Finding the biaxial strain in the (001) plane that gives ScAs (rock salt) its target volume per atom

The question for ScAs (rock salt) is at which biaxial strain in the (001) plane its volume per atom reaches 19.1 Å³, within 0.1 Å³. We answer it with PBEsol calculations in Quantum ESPRESSO. Keep in mind that the calculations can only be done at -2.4, -1.2, 0, +1.2 and +2.4 %.

The first run, at 0 %, gives 19.8 Å³. So far the result is too high. We know that stretching a crystal usually gives it more volume, so that points to -1.2 % as the next setting. It gives 19.4 Å³.

A linear estimate from the last two points puts the target near -2.1 %, so we run the closest setting, -2.4 %, and get 19.0 Å³. Good enough: it is inside the tolerance band around 19.1 Å³, so no further runs are needed.